The search covers 9 crystals that contain niobium for a density of states near the Fermi level of 0.69 states/eV per atom ± 0.01 states/eV per atom. Each candidate is calculated separately with PW91 in Quantum ESPRESSO. The candidates and their volumes per atom, from earlier calculations:

| candidate | volume per atom (Å³) |
|---|---|
| ZrHfNbN3 (P3m1) | 11.57 |
| NbN (WC type) | 10.94 |
| TaNbMo (P3m1) | 17.25 |
| HfNb2N3 (P-3m1) | 11.11 |
| NbP (NiAs type) | 16.27 |
| TaNbW2 (P4/mmm) | 16.98 |
| TiNb2N3 (P-3m1) | 10.40 |
| NbC (NiAs type) | 11.26 |
| ZrNb2N3 (P-3m1) | 11.21 |

In earlier results for crystals that contain niobium, the volume per atom and the density of states near the Fermi level mostly rise together. A candidate with a larger volume per atom is therefore expected to have a higher density of states near the Fermi level.

First run: TaNbMo, giving 0.95 states/eV per atom. To bring the value down, NbP (volume per atom 16.27 Å³, so smaller) is tried: 0.67 states/eV per atom. Linear estimate: volume per atom near 16.34 Å³. The nearest remaining candidate, TaNbW2 at 16.98 Å³, gives 0.68 states/eV per atom. With this result inside the tolerance, this crystal is the answer. The search ends.